# Which of the crystals that contain lithium has the wanted effective hole mass?

Consider 11 crystals that contain lithium. Using PBEsol in VASP, we calculate the effective hole mass candidate by candidate until one reaches 0.57 mₑ within 0.06 mₑ. The minimum direct gap of every candidate is already known from earlier calculations, and the values are collected in the following table.

```
candidate              minimum direct gap (eV)
NaLiB2H8 (Amm2)                            6.5
Li4ZrO4 (Cmcm)                             4.6
LiNbS2 (P6_3/mmc)                          1.6
LiZnAs (half-Heusler)                      0.7
Li3GaN2 (I4_1/amd)                         1.7
Li5GaTeN2 (P4/mmm)                         0.5
LiAgBrCl (P3m1)                            2.1
LiTaNbHO6 (R3)                             3.2
Li4GeO4 (Cmcm)                             4.2
RbNaLi2O2 (Pmn2_1)                         1.6
Li3NbS4 (P-43m)                            3.1
```

To guide the choice, we use what earlier results for crystals that contain lithium show, namely that a larger minimum direct gap usually comes with a larger effective hole mass.

1. We start with Li3GaN2, for which the calculation gives 0.90 mₑ.
2. The value lies above the target, so the next candidate should have a smaller minimum direct gap. We take Li5GaTeN2, with 0.5 eV, and obtain 0.58 mₑ.

This crystal is therefore the one we were looking for.